## Target formation energy within crystals that contain boron

Target: a formation energy of -0.5508 eV/atom, within 0.0700 eV/atom, among 10 crystals that contain boron. Calculations run one candidate at a time, with PBE+D3(BJ) in CP2K.

Each candidate and its mean nearest-neighbour distance, computed earlier:

```
candidate,structure,mean nearest-neighbour distance (Å)
MgB2H8,P-3m1,1.2733
SrAl2B2S7,R32,1.9913
InBSbAs,R3m,2.2818
InBSb2,P-4m2,2.4808
AlB3N4,P-6m2,1.5584
SrAl2B2Se7,R32,2.1296
BN,zinc blende,1.5630
AlB7P2N6,Pm,1.5937
AlBAs2,P-6m2,2.1950
SrAl2B2O7,R32,1.5560
```

Earlier results for crystals that contain boron show that those with a larger mean nearest-neighbour distance mostly have a higher formation energy. This guides the choice.

AlBAs2 is calculated first and gives 0.7550 eV/atom.

That is too high, so the next candidate should have a smaller mean nearest-neighbour distance: BN, with 1.5630 Å, which gives -1.3400 eV/atom.

To raise the result, the next crystal has a larger mean nearest-neighbour distance: SrAl2B2S7, at 1.9913 Å. Its calculation gives -0.9517 eV/atom.

That is below the target, so the next candidate should have a larger mean nearest-neighbour distance: SrAl2B2Se7, whose mean nearest-neighbour distance is 2.1296 Å. It gives -0.5050 eV/atom.

That matches the target of -0.5508 eV/atom within the tolerance. Search done after four runs.